To identify a crystal with a Fermi velocity of 2.56 ×10⁵ m/s (tolerance 0.20 ×10⁵ m/s) among 13 crystals that contain germanium, candidates were calculated sequentially with r2SCAN-L in VASP. Values of volume per atom for each candidate, from earlier calculations, are listed below.

| candidate | structure | volume per atom (Å³) |
|---|---|---|
| MnCoAuGe | F-43m | 15.053 |
| MnCoPtGe | F-43m | 13.941 |
| Ni3Ge | Cu3Au type | 11.229 |
| MnCoIrGe | F-43m | 13.153 |
| MnCoRhGe | F-43m | 12.948 |
| MnCo2Ge | Heusler | 11.610 |
| Ti2SiGe | Cmmm | 15.319 |
| CrCo2Ge | Heusler | 11.630 |
| W2SiGe | Cmmm | 15.124 |
| Mo2SiGe | Cmmm | 15.066 |
| TaGe | rock salt | 18.068 |
| Ta2SiGe | Cmmm | 16.307 |
| Co2ReGe | Heusler | 12.831 |

Among crystals that contain germanium, a larger volume per atom has mostly been found together with a higher Fermi velocity in earlier results. This trend is used to select candidates. For MnCoIrGe, the first candidate, the calculated Fermi velocity is 5.98 ×10⁵ m/s. Since the value is above the target, Ni3Ge is chosen next for its smaller volume per atom of 11.229 Å³. It yields 1.43 ×10⁵ m/s. The linear estimate is a volume per atom of about 11.707 Å³. Among the candidates not yet calculated, CrCo2Ge is closest with 11.630 Å³. It gives 2.56 ×10⁵ m/s. With this result the target of 2.56 ×10⁵ m/s is met. This is the crystal sought.